The aim is to find the biaxial strain in the (0001) plane at which SiSn (wurtzite) has a volume per atom of 27.95 Å³, to within 0.03 Å³. I use TPSS in VASP 6.6.1. The settings I can compute are limited to -0.5, 0, +0.5 and +1 %.

Starting at 0 %, I get 27.74 Å³. So far the result is too low. Because stretching a crystal usually gives it more volume, the next run used +0.5 %. It gives 27.97 Å³. It matches the target of 27.95 Å³ within the tolerance. Search complete. By interpolation, the setting for exactly 27.95 Å³ is about +0.457 %.